This search covers 12 crystals of space group P-3m1. The target formation energy is −1.33 eV/atom, within 0.05 eV/atom. Candidates are calculated one after the other with LDA in VASP.

Known mean atomic mass of the candidates:

```
candidate,mean atomic mass (u)
BaCa2As2,73.5
GaInCu2O4,47.0
Ga2TeSe,86.5
Zr2HfN3,67.2
BaCa2Bi2,127.1
Ce2ZrS6,62.6
ZnCu2SnO4,46.9
CoPd,82.7
Ba2TiSbS6,63.7
Y2InN3,55.8
GaInBi2O6,69.8
BaCa2Sb2,92.2
```

The choice uses a trend seen before in crystals of space group P-3m1. Crystals of this kind with a higher mean atomic mass mostly have a higher formation energy.

Run 1 is for CoPd. It gives 0.07 eV/atom. The last result is too high, so the search moves to a lower mean atomic mass. GaInCu2O4 (47.0 u) gives −1.47 eV/atom. Below the target. Next candidate: Y2InN3, with a higher mean atomic mass of 55.8 u. Result: −1.41 eV/atom. A straight line through the last two results puts the target at a mean atomic mass of about 67.5 u. Closest among those left is Zr2HfN3 (67.2 u), which gives −2.20 eV/atom. The result of Zr2HfN3 contradicts the rule of thumb. It lies further from the target. The mean atomic mass is not the only factor. The search goes on. To bring the value up, we picked BaCa2As2, with a higher mean atomic mass of 73.5 u, and obtained −1.21 eV/atom. A linear estimate places the target near a mean atomic mass of 72.7 u. The next candidate is GaInBi2O6 (69.8 u), the closest of those remaining, with a result of −1.36 eV/atom. It matches −1.33 eV/atom within the tolerance. The search ends with this crystal.